**Finding the share of Mo replaced by Nb that gives TaMo (Cmmm) a target density of states near the Fermi level**

Calculations with PBEsol in VASP are used to find out at which share of Mo replaced by Nb the density of states near the Fermi level of TaMo (Cmmm) equals 0.730 states/eV per atom, to within 0.009 states/eV per atom. Calculations are possible at 0, 6.25, 12.5 and 25 %. Settings in between these values are not covered.

A first run is made at 0 %. It gives 0.692 states/eV per atom. Because the first run was made at an extreme setting and came out too low, every remaining choice lies on one side of it. The workflow therefore moves to 6.25 %, and this run returns 0.735 states/eV per atom. That is close enough to the target of 0.730 states/eV per atom, and the search stops after two runs.